## Finding the pressure that gives LiInO2 (I4_1/amd) the wanted mean nearest-neighbour distance

We look for the pressure that gives LiInO2 (I4_1/amd) a mean nearest-neighbour distance of 2.1468 Å, within 0.0050 Å, using PBEsol+D3(BJ) calculations in SIESTA 5.4.2. For this exercise, the available settings are limited to 0, 5, 10 and 20 GPa.

At 0 GPa, the first run gives 2.1782 Å. So far the result is too high, and it is known that pressure usually brings the atoms closer together. The search therefore continues with 5 GPa and obtains 2.1644 Å. Next, a linear estimate from the last two runs gives about 11.4 GPa, so the run is made at 10 GPa. It gives 2.1480 Å. With this, the result is within the tolerance and we stop after three runs.